This search finds the biaxial strain in the (100) plane for which the density of TiO2 (I4_1/amd) equals 3.994 g/cm³ within 0.007 g/cm³. Calculations: PBEsol, Quantum ESPRESSO 7.5. The search is limited to -3, -2, -1 and 0 %. Runs at other settings are not possible.

Starting at 0 % yields 3.902 g/cm³. Because stretching a crystal usually lowers its density, a result that is too low calls for a move toward −1 %. That run gives 3.947 g/cm³. A straight line through the last two points gives about −2.0 %. The nearest available setting is −2 %. It yields 3.996 g/cm³. That is close enough to 3.994 g/cm³. The search stops after three runs.